# Adjusting the strain along [1-100] under uniaxial stress until ScMn6Ge6 (P6/mmm) has the wanted density

For ScMn6Ge6 (P6/mmm), I look for the strain along [1-100] under uniaxial stress at which the density comes to 7.26 g/cm³, within 0.01 g/cm³, using PET-OMat-S in UPET. I can run the calculations at 0, +1, +2 and +3 % and at no other settings.

The first run, at 0 %, gives 7.30 g/cm³.

At this point the result is too high, and stretching a crystal usually lowers its density. That points to +1 %, and the run there gives 7.26 g/cm³. That result is close enough to 7.26 g/cm³, and the search ends after two runs.